Suppose we want a crystal with a mean nearest-neighbour distance of 2.509 Å, give or take 0.030 Å, among 13 crystals of the CsCl type. We calculate the mean nearest-neighbour distance of the candidates one by one with revTPSS, using VASP 6.6.1.

The mean atomic mass is already known for every candidate and is listed in the table below.

| candidate | mean atomic mass (u) |
|---|---|
| FePt | 125.5 |
| AlIr | 109.6 |
| InSn | 116.8 |
| ZnNi | 62.0 |
| MnAl | 41.0 |
| PtIr | 193.7 |
| NbMo | 94.4 |
| AlRh | 64.9 |
| GaRu | 85.4 |
| MnPd | 80.7 |
| LaCd | 125.7 |
| AlCo | 43.0 |
| GaNi | 64.2 |

Among crystals of the CsCl type, earlier results show that the mean nearest-neighbour distance is mostly larger when the mean atomic mass is higher. This guided which candidate we tried.

1. Our first choice is AlCo, with a calculated mean nearest-neighbour distance of 2.444 Å.
2. That lies below the target, so we move to ZnNi, which has a higher mean atomic mass of 62.0 u. The calculation gives 2.439 Å.
3. Against the rule of thumb, ZnNi takes us further from the target. The mean atomic mass is clearly not the whole story, but the search goes on. We need to bring the value up, so the next crystal should have a higher mean atomic mass. We pick AlRh (64.9 u) and get 2.577 Å.
4. That is too high. The next candidate should have a lower mean atomic mass, so we choose GaNi, with 64.2 u, and obtain 2.481 Å.

This is the crystal we were looking for, so the search ends here after four runs.